Searching crystals that contain strontium for a target shear modulus

Here the aim was a shear modulus of 16 GPa, within 2 GPa, among 9 crystals that contain strontium. Each candidate was calculated in turn at the r2SCAN level in the unnamed code.

Below, the candidates are listed together with their volume per atom, taken from earlier calculations.

```
candidate             volume per atom (Å³)
Sr2HfNbO6 (P4/mmm)                    13.6
SrCeO3 (P3m1)                         15.3
Sr4GeSnO8 (C2/m)                      13.8
RbSr2AsBr2 (P-6m2)                    35.5
Sr2MgReO6 (Fm-3m)                     12.3
Na2SrCdSb2 (Pmc2_1)                   29.6
SrSi2 (CdI2 type)                     23.5
Ba2SrCaLi4Bi4 (C2/m)                  30.4
Sr2ZrTiO6 (Amm2)                      13.3
```

The choice of the next candidate was based on earlier results for crystals that contain strontium, in which a larger volume per atom mostly accompanies a lower shear modulus. The first candidate, Ba2SrCaLi4Bi4, gives a shear modulus of 24 GPa. Next, RbSr2AsBr2 was chosen for its larger volume per atom of 35.5 Å³, since the previous value was too high. It yields 14 GPa. No other candidates were needed, because this crystal meets the target of 16 GPa within the tolerance.